Here are 12 sheets that contain selenium. We want one whose electron affinity comes to 4.01 eV, within 0.07 eV. Candidates are calculated one after another with PBE in GPAW 26.7.0. The atomic positions and cells come from an earlier relaxation with PBE+D3(BJ).

For each candidate, the band gap comes from earlier calculations. They are listed below.

| candidate | form | band gap (eV) |
|---|---|---|
| Sb2Se3 | 2 layers | 0.79 |
| HfSe2 | 5 layers | 0.28 |
| WMoSe2S2 | single layer | 1.55 |
| Hf3Se2S4 | 2 layers | 0.67 |
| ZrHf3Se8 | 2 layers | 0.35 |
| W2TeSe3 | 2 layers | 1.02 |
| W2Se3S | 2 layers | 1.15 |
| InSe | single layer | 1.70 |
| WMoSe4 | 2 layers | 1.15 |
| GeSn2Se6 | single layer | 0.48 |
| ZrSeS | single layer | 0.50 |
| PtSe2 | 2 layers | 0.21 |

Past calculations on sheets that contain selenium point to a trend. A larger band gap mostly comes with a smaller electron affinity. This guides the choice of candidates.

The search opens with HfSe2. Its electron affinity is 5.13 eV. The result is too high. The next pick is W2Se3S, with a larger band gap of 1.15 eV. It returns 3.56 eV. A linear estimate from the last two results points to a band gap near 0.90 eV. The closest remaining candidate is Sb2Se3, with 0.79 eV. Its result is 3.99 eV. The result falls within the tolerance. This is the crystal the search set out to find.